We look for the strain along [11-20] under uniaxial stress at which Cd3HgS4 (P3m1) has a density of 5.52 g/cm³, within 0.01 g/cm³, using Stillinger-Weber calculations in LAMMPS. Calculations are available only at the following settings: -2, -1, 0, +1 and +2 %.

At 0 %, the result is 5.55 g/cm³. So far the result is too high. It is known that stretching a crystal usually lowers its density. The search therefore continues with +2 % and obtains 5.49 g/cm³. Drawing a straight line through the last two results puts the target near +1.0 %. At the nearest setting, +1 %, the result is 5.52 g/cm³. The search is complete, since the result now meets the target of 5.52 g/cm³ within the tolerance. It used three runs.